We want the biaxial strain in the (001) plane at which KN3 (I4/mcm) has a volume per atom of 28.421 Å³, to within 0.080 Å³. The runs below use r2SCAN in VASP 6.6.1. Only the settings -1, 0, +1 and +2 % can be used here, so any value in between has to be judged from these runs.

Run 1 is at 0 % and yields 27.886 Å³. At this point the result is too low. It is known that stretching a crystal usually gives it more volume. Following that, the next run uses +1 %, and the value there is 28.453 Å³. This falls inside the tolerance, so no further runs are needed. In total the search took two runs. For reference, interpolating between the runs puts exactly 28.421 Å³ at about +0.94 %.